Locating a target band gap for ScN (rock salt) by scanning the share of Sc replaced by Al

The target is a band gap of 0.462 eV (within 0.100 eV) for ScN (rock salt). Calculations with PBE in Quantum ESPRESSO locate the required share of Sc replaced by Al. The accessible settings are limited to 0, 25, 50, 75 and 100 %.

Starting from 75 %, the result is 2.129 eV. This is too high, and one run does not indicate the direction, so a second run at 25 % follows. It gives 0.439 eV. The result agrees with the target of 0.462 eV within the tolerance, and the search is complete.